We want the biaxial strain in the (0001) plane at which MgTiBi2O6 (R-3) has a band gap of 2.969 eV, to within 0.007 eV. The runs below use r2SCAN in VASP 6.6.1. Keep in mind that the geometries come from an earlier relaxation with PBEsol. Only the settings -3, -1.5, 0, +1.5 and +3 % can be used here, so any value in between has to be judged from these runs.

At 0 %, the result is 2.941 eV. That is too low, and a single run does not tell us which way to move. A second run at -3 % gives 2.854 eV. A linear estimate from the last two runs puts the target near +1.0 %. We run at +1.5 %, the closest available setting, and get 2.967 eV. This is acceptably close to the target of 2.969 eV, so the search is complete.